The aim is to find the pressure at which the lattice parameter a of MgZnO2 (Cm) reaches 11.6082 Å, to within 0.0100 Å. This is answered with r2SCAN calculations in VASP. The available runs are restricted to 0, 2, 4 and 6 GPa.

A first calculation at 0 GPa returns 11.7097 Å. It is known that pressure usually shortens the lattice parameters. With the present value too high, the search therefore moves to 4 GPa, which returns 11.5854 Å. With the results at 0 GPa and 4 GPa on either side of the target, 2 GPa is chosen as a point in between, giving 11.6460 Å. Between the adjacent settings 2 GPa and 4 GPa the result crosses 11.6082 Å, but neither result is within tolerance, so no available setting qualifies. The closest is 4 GPa (11.5854 Å). Interpolating linearly between them gives an estimate of about 3.2 GPa.